### Screening of crystals that contain potassium for a target formation energy

A search is made among 12 crystals that contain potassium for a formation energy of -0.597 eV/atom, within 0.100 eV/atom. One candidate at a time is calculated, with MACE-MPA-0 in MACE 0.3.16.

Known volume per atom of the candidates, from previous calculations:

| candidate | volume per atom (Å³) |
|---|---|
| K5Sr2Sb3 (I4/mmm) | 41.863 |
| K2TaNbSe6 (Pmm2) | 29.154 |
| K4TiO4 (P-1) | 19.605 |
| KInSeO (Pmm2) | 26.320 |
| KMg9Co2 (P6/mmm) | 23.838 |
| KYHf2S6 (Amm2) | 24.895 |
| RbKSeBr6 (P4_2/mmc) | 35.188 |
| KFe2Hg9 (P6/mmm) | 26.181 |
| KTi2BiO6 (C2/m) | 16.838 |
| KSr2AsCl2 (P-6m2) | 32.221 |
| KYTaAlO6 (P4mm) | 12.053 |
| KScHf2O6 (C2/m) | 16.150 |

Previous results for crystals that contain potassium indicate that a larger volume per atom mostly comes with a higher formation energy. Candidates were chosen with this in mind. First candidate: KYHf2S6. Result: -1.496 eV/atom. The result is too low, so a crystal with a larger volume per atom is taken next: KSr2AsCl2, with 32.221 Å³. It gives -1.751 eV/atom. The rule of thumb fails for KSr2AsCl2: its result lies further from the target. The volume per atom therefore does not decide alone. More candidates follow. To bring the result up, K5Sr2Sb3 is calculated next, with a larger volume per atom of 41.863 Å³. It gives -0.597 eV/atom. This crystal matches the target, so the search is stopped. Total: three runs.